Screening crystals of three elements by density

The aim is a crystal with a density of 5.56 g/cm³, within 0.20 g/cm³, chosen from 13 crystals of three elements. Candidates are calculated one by one with PBEsol in VASP. What I have to start with is the mean atomic mass of each candidate, listed below.

| candidate | mean atomic mass (u) |
|---|---|
| NdClO (Cmme) | 65 |
| Ga3InSb4 (Pmm2) | 101 |
| CoAu3Sn4 (P2/m) | 141 |
| Pd8Si7Ge (Pm) | 70 |
| Ba3Au2O6 (I4/mmm) | 82 |
| TiVRe (Imma) | 95 |
| ZrHfS4 (R-3m) | 66 |
| AlNiW4 (R-3m) | 137 |
| TiNbMo2 (P2/m) | 83 |
| Ge3SeS2 (Immm) | 60 |
| GaBiN2 (P3m1) | 77 |
| VMoSi4 (C2/m) | 43 |
| LiYAg2 (P4/mmm) | 78 |

Earlier results tell me that, for crystals of three elements, the density mostly follows the mean atomic mass. This guides which candidate I try next.

1. The first candidate is TiVRe. It gives 10.47 g/cm³.
2. That is too high, so I turn to a crystal with a lower mean atomic mass: VMoSi4, at 43 u. It gives 5.55 g/cm³.

That meets the target 5.56 g/cm³ within the tolerance, so the search ends with this crystal.